Finding a crystal with a target band gap among crystals of space group C2/m

Out of 8 crystals of space group C2/m, which one has a band gap of 1.7 eV, to within 0.1 eV? I calculated the candidates one by one with r2SCAN+D3(BJ)-ATM in the unnamed code.

The formation energy values below come from earlier calculations, one for each candidate.

```
candidate  formation energy (eV/atom)
GaInCu2O4                       −1.40
CuBiCl4                         −0.91
CuAsCl4                         −0.64
GaInAg2O4                       −1.32
H4C9SN2                          0.08
SrCa4O5                         −3.21
Mg4Zn3O7                        −2.40
CuSbCl4                         −0.78
```

In crystals of space group C2/m, the formation energy and band gap have tended to move in opposite directions in earlier results: a higher formation energy mostly means a smaller band gap. That guides the search.

For the first calculation I took H4C9SN2. The result is 0.7 eV.

Since the result is too low, I moved to a crystal with a lower formation energy, namely CuSbCl4 (−0.78 eV/atom), which gives 0.8 eV.

That falls short, so the next candidate is GaInCu2O4, with a lower formation energy of −1.40 eV/atom. Its result is 0.9 eV.

Too low, so the next choice is Mg4Zn3O7, whose formation energy is lower at −2.40 eV/atom. The result is 3.0 eV.

So the search stops here without a hit. From what we have computed and the rule we followed, the formation energy of the wanted crystal should lie between −2.40 eV/atom and −1.40 eV/atom. None of the remaining untried candidates lies there, and the nearest value we found was 0.9 eV, for GaInCu2O4.